A target electron affinity among films with (010) faces

Target: an electron affinity of 3.910 eV, within 0.100 eV. Candidates: 12 films with (010) faces. Each is calculated in turn with PBE, using CP2K. The crystal structures were relaxed beforehand with PBEsol. Table: band gap for each candidate, from earlier calculations.

| candidate | crystal structure | film | band gap (eV) |
|---|---|---|---|
| BaSrI2F2(010) | P2_1/m | 4.6 Å | 4.5 |
| Al3As2P(010) | Cc | 11.9 Å | 1.0 |
| Pt2TeSe2S(010) | Cm | 3.8 Å | 0.6 |
| SiGeO4(010) | P2_1/c | 6.5 Å | 3.0 |
| SiO2(010) | Pna2_1 | 7.1 Å | 4.3 |
| YNbO4(010) | C2/c | 16.4 Å | 3.3 |
| SiGe5(010) | Imm2 | 12.0 Å, H-capped | 0.8 |
| Ge2SnC3(010) | Imm2 | 10.0 Å, H-capped | 1.9 |
| Al5As3P2(010) | Cm | 4.0 Å | 2.1 |
| AlAuS3(010) | Cc | 22.5 Å | 0.3 |
| Ca2SnO4(010) | Pbam | 9.7 Å | 2.7 |
| AlInCu2O4(010) | C2/m | 6.1 Å | 0.4 |

Earlier results for films with (010) faces show that those with a larger band gap mostly have a smaller electron affinity. This guides the choice. For BaSrI2F2(010), the first candidate, the electron affinity is 1.846 eV. To raise the result, the next crystal has a smaller band gap: Ge2SnC3(010), 1.9 eV, giving 2.338 eV. Too low, so next a crystal with a smaller band gap: AlAuS3(010), at 0.3 eV. It gives 5.820 eV. Linear estimate from the last two results: band gap about 1.2 eV. The nearest remaining candidate, Al3As2P(010) at 1.0 eV, gives 4.524 eV. All four runs are done, and none gives the wanted crystal. By the search rule and the results, its band gap should be between 1.0 eV and 1.9 eV, but no untried candidate falls there. The closest result was 4.524 eV, for Al3As2P(010).